**Adjusting biaxial strain in the (10-10) plane to reach a target volume per atom in Co3RuSi4 (R3)**

Target for this search: a volume per atom of 11.67 Å³ for Co3RuSi4 (R3), within 0.03 Å³, set by choosing the biaxial strain in the (10-10) plane. The runs are done with PBEsol in VASP. The available settings are 0, +1.5, +3 and +4.5 %, and runs at settings in between are not possible.

A first run at 0 % comes out at 11.23 Å³.

So far the result is too low. It is known that stretching a crystal usually gives it more volume. Following this, the search moves to +3 % and obtains 11.65 Å³.

The search is complete after two runs, since the value meets the tolerance.